# Determination of the biaxial strain in the (001) plane at which LaS (rock salt) attains a prescribed Fermi velocity

The task is to find the biaxial strain in the (001) plane at which the Fermi velocity of LaS (rock salt) reaches 6.999 ×10⁵ m/s, within 0.030 ×10⁵ m/s. This is answered by calculations with r2SCAN in the unnamed code. The settings for which runs can be made are limited to -2, -1, 0, +1 and +2 %. Values between or beyond these cannot be calculated.

The first run, at 0 %, gives 7.146 ×10⁵ m/s.

As the value exceeds the target and one point gives no direction, a second calculation is carried out at +1 %. It yields 6.991 ×10⁵ m/s.

With 6.991 ×10⁵ m/s at +1 %, the target of 6.999 ×10⁵ m/s is met. In total, two runs were needed.

If interpolated between the runs, the setting for exactly 6.999 ×10⁵ m/s is about +0.95 %.